Screening crystals that contain barium by effective electron mass

This search goes through 10 crystals that contain barium one at a time, calculating the effective electron mass with rev-vdW-DF2 in VASP 6.6.1, until one reaches 0.74 mₑ within 0.01 mₑ.

Previous calculations provide the minimum direct gap for every candidate, listed below.

```json
[
  {"candidate": "BaSnCl4", "structure": "R-3m", "minimum direct gap (eV)": 3.80},
  {"candidate": "BaS", "structure": "rock salt", "minimum direct gap (eV)": 2.22},
  {"candidate": "BaTiO3", "structure": "P4mm", "minimum direct gap (eV)": 2.21},
  {"candidate": "BaSrTi2O6", "structure": "P4/mmm", "minimum direct gap (eV)": 1.83},
  {"candidate": "BaSnO2", "structure": "Pma2", "minimum direct gap (eV)": 1.75},
  {"candidate": "BaP2H4O4", "structure": "Ccce", "minimum direct gap (eV)": 5.16},
  {"candidate": "Ba3SnI8", "structure": "P3m1", "minimum direct gap (eV)": 1.88},
  {"candidate": "BaGeI2F2", "structure": "R-3m", "minimum direct gap (eV)": 1.61},
  {"candidate": "BaSnO2", "structure": "P4/nmm", "minimum direct gap (eV)": 2.32},
  {"candidate": "Ba2Bi2Se5", "structure": "P-3m1", "minimum direct gap (eV)": 0.45}
]
```

The choice is guided by earlier results for crystals that contain barium: in these, a larger minimum direct gap usually comes with a larger effective electron mass.

Starting with BaSrTi2O6, we obtain 0.58 mₑ. Below the target, hence a larger minimum direct gap: BaS, with 2.22 eV, gives 0.44 mₑ. With BaS the result drifted away from the target, against expectation from the minimum direct gap. So the minimum direct gap is not all that counts, and we went on. Since the value falls short, we chose BaSnCl4, with a larger minimum direct gap of 3.80 eV, and obtained 0.74 mₑ. That identifies the crystal sought, and no further candidates are needed.